It is asked which of 8 crystals of space group I4/mmm has an effective electron mass of 0.37 mₑ, within 0.01 mₑ. The effective electron mass is calculated with PBE in the unnamed plane-wave code for one candidate at a time. The table below lists the band gap of the candidates, as obtained in earlier calculations.

| candidate | band gap (eV) |
|---|---|
| Ba4ZrTiSn2O12 | 1.934 |
| Cs2RbBr3 | 4.208 |
| RbK2Mn2F7 | 1.568 |
| Cs2RbCl3 | 4.792 |
| Cs2RbI3 | 3.808 |
| Cs2RbF3 | 5.206 |
| SiO2 | 5.358 |
| K3Na2Br5 | 3.995 |

For crystals of space group I4/mmm, a larger band gap has mostly been found to go with a larger effective electron mass in earlier results, and the choice of the next candidate is guided accordingly.

The first candidate is Ba4ZrTiSn2O12, for which an effective electron mass of 0.30 mₑ is obtained. The value is too low. The next candidate is therefore K3Na2Br5, whose band gap is larger, at 3.995 eV, and for which 0.38 mₑ is obtained. This crystal meets the target of 0.37 mₑ within the tolerance and is thus the one that was sought. The search required two runs.